A step-by-step search among crystals of space group P3m1 for a target net spin moment per atom

Our task is to find a crystal. It should have a net spin moment per atom of 1.887 μB, within 0.070 μB. The candidates are 12 crystals of space group P3m1, and we calculate them one by one with PBE in SIESTA. The next table shows one known value per candidate. It is the density of states near the Fermi level, taken from earlier calculations.

| candidate | DOS within 0.2 eV of the Fermi level (states/eV per atom) |
|---|---|
| AlCoNi | 0.98 |
| NiCu2Pt | 1.00 |
| TiW3CN3 | 0.45 |
| CoNiCu2 | 0.94 |
| Ni2PBr | 1.04 |
| CaMn2AsP | 0.28 |
| ZnCuO2 | 0.70 |
| Co3Ni2Ru | 1.14 |
| Ti2Mo2CN3 | 0.54 |
| Fe2CoNi | 0.97 |
| CoCu | 0.73 |
| MnCoPd | 1.10 |

Earlier work on crystals of space group P3m1 gives us a hint. If the density of states near the Fermi level is higher, the net spin moment per atom is mostly larger as well. We follow this hint when choosing.

Let us begin with CoNiCu2. Its net spin moment per atom is 0.557 μB. The value lies below the target. The next candidate should have a higher density of states near the Fermi level. MnCoPd has 1.10 states/eV per atom, and it gives 1.843 μB. This crystal fits. The search is over.